At which biaxial strain in the (001) plane does the band gap of MgO (rock salt) come to 5.462 eV, within 0.010 eV? We run r2SCAN calculations in Quantum ESPRESSO to find out. All structures have already been relaxed with PBE, and we use them as they are. At present the workflow accepts just the settings -2.4, -1.6, -0.8 and 0 %.

We start at 0 % and get 5.287 eV. Because the first run starts at the end of the available range and falls short of the target, the search continues only on the remaining side. Setting -1.6 % follows and yields 5.458 eV. The result matches 5.462 eV within the tolerance, and the search stops after two runs.